To find the biaxial strain in its plane that brings the effective hole mass of NbReS4 (single layer) to 1.47 mₑ within 0.04 mₑ, a series of PBE calculations was run in GPAW. Calculations are, however, available only at 0, +0.8, +1.6 and +2.4 %, so the answer must be drawn from these settings alone.

We begin at 0 %, which gives 2.33 mₑ. +0.8 % is taken next, because the first run, made at the outermost setting, returned a value that was too high and so left only one direction open. The value at +0.8 % is 1.94 mₑ. A linear estimate from the last two points places the target near +1.76 %, so the next run is at +1.6 %, the closest setting available. It gives 1.67 mₑ. Taking the last two results to lie on a straight line gives an estimate of about +2.19 %, and the run is made at the nearest available setting, +2.4 %. It gives 1.47 mₑ. This agrees with the target of 1.47 mₑ to within the tolerance, and the search ends after four runs.